Using r2SCAN+SOC in VASP 6.6.1, we calculate the maximum atomic spin moment of 11 crystals that contain oxygen one at a time until we find one that reaches 0.722 μB within 0.080 μB. The geometries entering these calculations come from a prior relaxation with r2SCAN. Earlier calculations provide the density of states near the Fermi level for each of the candidates, and we collect these values in the table that follows.

| candidate | structure | DOS within 0.2 eV of the Fermi level (states/eV per atom) |
|---|---|---|
| Ba2WMoO6 | Fm-3m | 0.16 |
| VIrO4 | Cmmm | 0.54 |
| MoO2 | P4_2/mnm | 0.21 |
| Sr2VO4 | I4/mmm | 0.28 |
| VO2 | P4_2/mnm | 0.46 |
| CaNiO2 | P4/mmm | 0.48 |
| TiGaO3 | R3c | 0.61 |
| Ca2LiRuO6 | I4/m | 0.31 |
| CdCoO2 | P4/mmm | 0.22 |
| Sr2TaFeO6 | P4/mmm | 0.14 |
| LaTiAl2O6 | P4/mmm | 0.13 |

Since earlier results for crystals that contain oxygen mostly pair a higher density of states near the Fermi level with a smaller maximum atomic spin moment, we can use the density of states near the Fermi level to steer the search among these candidates.

For the first candidate, LaTiAl2O6, the maximum atomic spin moment comes to 1.030 μB. This is too high, so a crystal with a higher density of states near the Fermi level is chosen next: Ba2WMoO6, with a density of states near the Fermi level of 0.16 states/eV per atom. It gives 1.931 μB. Against the rule of thumb, the result for Ba2WMoO6 moved away from the target, so the density of states near the Fermi level alone does not settle the matter. We proceed with the next step. Since the result is too high, Ca2LiRuO6 comes next. Its density of states near the Fermi level of 0.31 states/eV per atom is higher. The calculation gives 0.729 μB. With this result inside the tolerance, we have found the crystal we were looking for.